Pressure needed to reach a target minimum direct gap for Zn3CdSe2S2 (P3m1)

For Zn3CdSe2S2 (P3m1), runs with PBE in GPAW search for the pressure that brings the minimum direct gap to 0.852 eV, within 0.010 eV. Runs are possible only at 0, 2, 4, 6 and 8 GPa.

First run: 0 GPa, giving 0.705 eV. A first run at the outermost setting fell short, giving a value that was too low. Settings on the opposite side are all that remain. At 4 GPa, the result is 0.831 eV. Still short of the target, so the search continues to 6 GPa: 0.884 eV. Closest to the target of 0.852 eV is 4 GPa, at 0.831 eV, but it still lies outside the tolerance, as does the other neighbouring setting. The two settings, 4 GPa and 6 GPa, bracket the target. A straight line between their results meets it at about 4.8 GPa.

Each run named in the text is listed here, earliest first.

\begin{tabular}{lr}
\hline
pressure (GPa) & minimum direct gap (eV) \\
\hline
0 & 0.705 \\
4 & 0.831 \\
6 & 0.884 \\
\hline
\end{tabular}